Target maximum zone-centre phonon frequency without LO shift for BP (zinc blende) through adjustment of the strain along [111] under uniaxial stress

Using PBE in the unnamed plane-wave code, we look for the strain along [111] under uniaxial stress at which the maximum zone-centre phonon frequency without LO shift of BP (zinc blende) equals 812.51 cm⁻¹ to within 4.00 cm⁻¹. We can run the calculation at -1.5, 0, +1.5 and +3 %, and at no other setting.

A first run at 0 % yields 799.36 cm⁻¹.

The result lies below the target, but a single run says nothing about the direction. A second run at +1.5 % gives 795.71 cm⁻¹.

That step moved away from the target. The next run is at -1.5 %, on the other side, and gives 821.48 cm⁻¹.

Between the neighbouring settings -1.5 % and 0 % the result crosses the target of 812.51 cm⁻¹, but neither run is within the tolerance. We therefore report the closer one, -1.5 %, with 821.48 cm⁻¹. A straight line through the two results suggests the target lies at about -0.9 %.